So here's the problem: of 12 crystals that contain indium, which one has a band gap of 0.94 eV, to within 0.20 eV? We'll compute the band gap one candidate at a time, with HSE06 in the unnamed code. The structures weren't relaxed again. They had been relaxed with PBEsol before. The table gives the mean atomic mass for each candidate, which we have already.

| candidate | mean atomic mass (u) |
|---|---|
| In5Sn (C2) | 115.47 |
| In2AsP (R3m) | 83.88 |
| InCuTe2 (I-42d) | 108.39 |
| GaIn3Sb2N2 (Pm) | 85.71 |
| GaIn5SbAs5 (P3m1) | 95.02 |
| Sc4InN5 (I4/m) | 36.47 |
| ScInO3 (P6_3/mmc) | 41.55 |
| GaInAsN (R3m) | 68.37 |
| Ca2In2O5 (C2/c) | 43.31 |
| Sc2InCu3O6 (C2/m) | 40.95 |
| LaLuIn2O6 (R32) | 63.95 |
| Al3In2P5 (Imm2) | 46.55 |

Among crystals that contain indium, a higher mean atomic mass has mostly gone with a smaller band gap in earlier results, so we can use the mean atomic mass as a guide.

For the first run we take Ca2In2O5 and get 2.50 eV.

The value is above the target, so we move to LaLuIn2O6, with its higher mean atomic mass of 63.95 u. It gives 4.21 eV.

Against what the rule of thumb suggests, LaLuIn2O6 takes us further from the target, which shows the mean atomic mass isn't the whole story. Since that's too high, we look for a higher mean atomic mass. For In5Sn the mean atomic mass is 115.47 u, and the result is 0.00 eV.

A straight line through the last two results puts the target at a mean atomic mass of about 103.97 u. Of the crystals left, InCuTe2 comes nearest with 108.39 u, and it gives 1.01 eV.

With 1.01 eV, InCuTe2 is within the tolerance, and we can stop after four runs.